Searching crystals of four elements for a given band gap

Target: a band gap of 3.394 eV, within 0.100 eV. Candidates: 10 crystals of four elements. Each is calculated in turn with LDA, using Quantum ESPRESSO 7.5. The crystal structures were relaxed beforehand with PBEsol. Known beforehand is the mean atomic mass of every candidate:

```
candidate,structure,mean atomic mass (u)
ScZrMnCo,P4mm,62.51
BaZrSeO2,P4/mmm,67.90
Rb2S3N2O3,Pm,34.31
CaAlInO4,R3m,35.13
ZrHfNb2O8,I-42m,48.63
AlFe4GeO8,F-43m,32.21
ScAl2InO6,R3,30.97
Ag2SnPbS4,C2/m,83.74
FeNiPdPt,Pmmm,104.01
LaYSc2O6,P3m1,41.37
```

Guide: among crystals of four elements, earlier results link a higher mean atomic mass with a smaller band gap in most cases.

For ScZrMnCo, the first candidate, the band gap is 0.000 eV.

Too low, so next a crystal with a lower mean atomic mass: ScAl2InO6, at 30.97 u. It gives 3.427 eV.

With this result the target 3.394 eV is met, and this crystal is the answer.